This section describes a search over 10 crystals that contain germanium. The target is a maximum zone-centre phonon frequency without LO shift of 818.7 cm⁻¹, with a tolerance of 20.0 cm⁻¹, and each maximum zone-centre phonon frequency without LO shift is computed with PET-OMat-S in UPET 0.3.1, one candidate at a time.

The table below gives the volume per atom for each candidate, taken from earlier calculations.

```
candidate            volume per atom (Å³)
SiGeSn2N4 (Pmc2_1)                 13.662
Ni3Pt3Si2Ge (I-4m2)                14.669
NbWSi3Ge (P4mm)                    14.634
Pt2Ir2Si3Ge (Pm)                   15.283
Sr2Al2GaGe (Pmm2)                  26.467
NiPt2RuGe4 (Pm)                    15.736
Hf2SiGeO8 (Cmm2)                   10.731
Ge5Pb3 (P3m1)                      30.933
Zr3Co3SiGe2 (P-6)                  15.337
Si5Ge2C3 (I-4m2)                   14.134
```

In crystals that contain germanium, as earlier results show, the maximum zone-centre phonon frequency without LO shift mostly decreases as the volume per atom becomes larger. This served as our guide in the search.

We start with Ni3Pt3Si2Ge, which gives 404.4 cm⁻¹. The result is below the target. We therefore pick Hf2SiGeO8, whose volume per atom is smaller at 10.731 Å³, and obtain 815.6 cm⁻¹. This is within the tolerance of the target value, so this crystal is the one we wanted and no further candidates need to be checked.